**Strain along [001] under uniaxial stress as a means to set the transverse strain of AlCoNiPt (Pmmm)**

The question is at which strain along [001] under uniaxial stress the transverse strain of AlCoNiPt (Pmmm) reaches 0.4 %, within 0.1 %. Calculations with PBEsol in GPAW answer it. The calculations cover only the settings -2, -1, +1 and +2 %.

A first run is made at +1 %. The result is −0.4 %.

The next run uses −2 % and gives 0.8 %. This choice follows from the last result, which was too low, and from the fact that a crystal that is stretched in one direction usually shrinks across it.

A straight line through the last two points crosses the target at about −1.0 %. The run at −1 %, the nearest setting, gives 0.4 %.

With this, the target is reached. Three runs were needed in total.

The following table gives every run in this section, in the order in which it was carried out.

```
strain (%),transverse strain (%)
1,-0.4
-2,0.8
-1,0.4
```